# Finding the right share of Ni replaced by Pd for a chosen lattice parameter c in FeNiB2 (Pmn2_1)

We look for the share of Ni replaced by Pd that gives FeNiB2 (Pmn2_1) a lattice parameter c of 3.929 Å, within 0.007 Å. Each run is an r2SCAN calculation in the unnamed code. Runs were possible at a fixed set of settings only. These were 0, 25, 75 and 100 %.

The search begins at 100 %, with a result of 4.067 Å. The first run sat at one end of the range of settings, and its value was too high. That leaves only settings on one side. The next run uses 75 %. It gives 4.030 Å. A linear estimate puts the target at roughly 7 %. We try 0 %, the nearest setting, and get 3.926 Å. The value is within the tolerance. No further runs are needed.